At what share of Hf replaced by Zr does the band gap of Hf3N4 (Fd-3m) reach 0.53 eV, within 0.01 eV? Calculations with PBEsol in VASP 6.6.1 answer this. Each run must use one of the listed settings. These are 0, 33.3, 66.7, 83.3 and 100 %.

First try: 33.3 %. This gives 0.67 eV.

Too high, then. With one run, the direction is not yet clear. We try 83.3 % next and get 0.53 eV.

This is within the tolerance. The search ends.